Aim of this experiment: find, among 8 crystals of two elements, one with a volume per atom of 13.588 Å³ (tolerance 0.400 Å³). Method: WC in SIESTA 5.4.2, one candidate after the other. Each candidate is listed below with its mean atomic mass, which is known in advance.

```
candidate	structure	mean atomic mass (u)
MgTl	CsCl type	114.34
Sr3La4	Cm	116.93
Zn3Au	P-6m2	98.28
GaSn	NiAs type	94.22
Nb2O5	Cmmm	37.97
VN	WC type	32.47
LiTi	P4/nmm	27.40
PdPb2	I4/mcm	173.61
```

Previous results for crystals of two elements suggest a rule we can use here: a higher mean atomic mass mostly comes with a larger volume per atom. We pick candidates accordingly.

1. The first candidate is VN. Its volume per atom comes out as 8.467 Å³.
2. The value falls short of the target. A candidate with a higher mean atomic mass is Nb2O5 (37.97 u), and its result is 13.845 Å³.

This value matches the target of 13.588 Å³, so the crystal is the one sought, and we stop here.